Finding the biaxial strain in the (11-20) plane that gives BaO (NiAs type) a set median optical transition energy

We want the biaxial strain in the (11-20) plane at which the median optical transition energy of BaO (NiAs type) reaches 8.134 eV, within 0.004 eV. r2SCAN calculations in VASP answer this. The runs exist for -2.4, -1.6, -0.8 and 0 %, and for no other settings.

The search starts at -0.8 %, with a result of 8.091 eV.

The result lies too low. A single run cannot show the trend. We test -1.6 % and get 8.126 eV.

The direction is right, the step too short. At -2.4 % the result is 8.148 eV.

No setting meets the target of 8.134 eV. The settings -2.4 % and -1.6 % are neighbours, and the target lies between their results. Neither result falls within the tolerance. The closest is -1.6 %, with 8.126 eV. A straight line between the two results reaches 8.134 eV at about -1.89 %.

The table lists every run above in the order it was made.

```
strain (%),median optical transition energy (eV)
-0.8,8.091
-1.6,8.126
-2.4,8.148
```